Target: mean nearest-neighbour distance of Cd3SnTe2Se2 (C2/m) equal to 2.8553 Å within 0.0003 Å, varying biaxial strain in the (001) plane. Method PBEsol, code VASP 6.6.1. The setting can only take the values -1, 0, +1 and +2 %.

I began at 0 % and got 2.8512 Å. Current result: too low. Stretching a crystal usually moves its atoms apart, so the correction points one way, and +1 % is the next run. It gives 2.8552 Å. That is close enough to 2.8553 Å to be within the tolerance, so no further runs are needed.